This report covers a search among 11 crystals of three elements for a minimum direct gap of 4.88 eV within 0.20 eV. Each candidate is calculated separately with r2SCAN in the unnamed code. The candidates and their formation energies, as obtained in earlier calculations, are listed here.

\begin{tabular}{lr}
\hline
candidate & formation energy (eV/atom) \\
\hline
SnPb3S4 (C2/m) & -0.6185 \\
SrCaO2 (P4/mmm) & -3.0452 \\
CaTiF6 (Fm-3m) & -3.9163 \\
CdPb5S6 (C2/m) & -0.6883 \\
Al5As2P3 (Imm2) & -0.6976 \\
NaGaS2 (I-42d) & -1.1534 \\
HfGeO4 (P-6m2) & -2.5722 \\
Ba5Br8Cl2 (P4/n) & -2.7280 \\
TlCdI3 (Cmcm) & -0.8723 \\
ScAl3N4 (Pm-3m) & -1.4680 \\
Li2AuCl3 (P-3m1) & -1.3158 \\
\hline
\end{tabular}

The choice of candidates follows a trend seen earlier for crystals of three elements. Where the formation energy is higher, the minimum direct gap is mostly smaller.

1. Run 1: CdPb5S6, 1.21 eV.
2. Since the result is below target, Ba5Br8Cl2 is chosen for its lower formation energy of -2.7280 eV/atom. It gives 4.99 eV.

That matches the target of 4.88 eV, so this crystal is the one sought. The search is complete after two runs.